### Screening crystals of space group P3m1 by mean nearest-neighbour distance

Calculations with MS2 in GPAW are used, one candidate at a time, to find which of 10 crystals of space group P3m1 reaches a mean nearest-neighbour distance of 2.5822 Å, allowing 0.0200 Å. The candidates are listed below together with their known mean atomic mass.

```
candidate	mean atomic mass (u)
Ga6SbAs5	76.23
GaInN2	53.14
GaInP2	61.62
Cd2HgSeS2	94.75
ScCuNF	35.38
LaAlAsP	67.95
Al2SbAs	62.66
Ge5C	62.53
InCuNF	52.84
SrGaGeH	57.75
```

Earlier results for crystals of space group P3m1 point to a tendency for the mean nearest-neighbour distance to be larger when the mean atomic mass is higher, and the search makes use of this.

Starting with SrGaGeH, the calculation gives 2.1353 Å. That is too low, so a crystal with a higher mean atomic mass is chosen next: Cd2HgSeS2, whose mean atomic mass is 94.75 u. It gives 2.5714 Å. The value is close enough to the target of 2.5822 Å, so the search ends with this crystal.